For Mg2GeSnO6 (R3) I wanted the pressure at which the volume per atom reaches 10.407 Å³, within 0.020 Å³. I searched for it with rigid-ion Morse calculations in LAMMPS. The settings are limited to 0, 2, 4 and 8 GPa, so any run has to use one of them.

I started at 0 GPa, which gave 10.661 Å³. The value so far is too high. Since pressure lowers the volume per atom, I moved to 2 GPa, which gave 10.534 Å³. A linear estimate from the last two runs points to about 4.0 GPa. I used 4 GPa, the closest available setting, and it gave 10.417 Å³. Since this lies within the tolerance, no further runs were needed. The search took three runs in total.